## Crystals of space group P4/nmm: screening by Debye temperature

This entry searches 11 crystals of space group P4/nmm for a Debye temperature of 759 K within 10 K. Each candidate is calculated in turn with PET-OMat-S in UPET.

The table lists the volume per atom of every candidate, taken from earlier calculations.

| candidate | volume per atom (Å³) |
|---|---|
| LaAgSb2 | 26.82 |
| ThSb2 | 29.87 |
| ThBi2 | 32.55 |
| SrClF | 20.45 |
| ThAs2 | 24.27 |
| ZrTiC2 | 11.75 |
| MoO3 | 14.59 |
| NbSiAs | 16.43 |
| TaRuN | 12.18 |
| ThInTe | 30.07 |
| LaZn2AlAs | 20.74 |

Within crystals of space group P4/nmm, earlier data link a larger volume per atom with a lower Debye temperature in most cases. This guides the choice, and the rule is not applied beyond crystals of space group P4/nmm. First candidate: ThInTe, giving 196 K. Too low: the search moves to a smaller volume per atom, choosing ZrTiC2 (11.75 Å³). The result is 760 K. With 760 K, ZrTiC2 meets the target of 759 K.